**Target lattice parameter c for GaPt3 (Cu3Au type): search over share of Ga replaced by Sn**

The aim is to find the share of Ga replaced by Sn at which GaPt3 (Cu3Au type) has a lattice parameter c of 6.944 Å, to within 0.010 Å. Calculations use PBEsol in VASP 6.6.1. Only the settings 0, 33.3, 66.7 and 100 % can be computed, and the search is restricted to them.

Starting from 66.7 %, the calculation returns 6.866 Å. The first value is too low, and one point gives no direction. The run at 0 % returns 6.734 Å.

Wrong direction: the next run goes to 100 %, on the opposite side, and yields 6.941 Å. That meets the target of 6.944 Å within the tolerance. The search ends after three runs.